**Finding a target minimum direct gap among crystals that contain sulfur**

Among 11 crystals that contain sulfur, we look for one whose minimum direct gap equals 3.94 eV, within 0.10 eV, calculating one candidate after another with r2SCAN in Quantum ESPRESSO. The crystal structures come from a prior relaxation with PBEsol.

The following table gives the mean atomic mass of the candidates, known before the search.

| candidate | structure | mean atomic mass (u) |
|---|---|---|
| KHS | P2_1/m | 24.06 |
| ZnS | NiAs type | 48.72 |
| BaB2S4 | Cc | 41.03 |
| CdZnS2 | P3m1 | 60.48 |
| LiAgS2 | Pnnm | 44.73 |
| MgS | rock salt | 28.18 |
| CdS2 | Pa-3 | 58.84 |
| CdHgS2 | P3m1 | 94.28 |
| Li2S | antifluorite | 15.31 |
| Zr3TiS8 | Pmm2 | 48.17 |
| Zr2HfTiS8 | P-42m | 55.44 |

The choice follows a trend in earlier results for crystals that contain sulfur: where the mean atomic mass is higher, the minimum direct gap is mostly smaller.

For the first candidate, Zr2HfTiS8, the calculation yields a minimum direct gap of 0.94 eV. To bring the result up toward the target, we choose a lower mean atomic mass: KHS with 24.06 u, giving 3.89 eV. This crystal matches the target of 3.94 eV, so no further candidate is needed.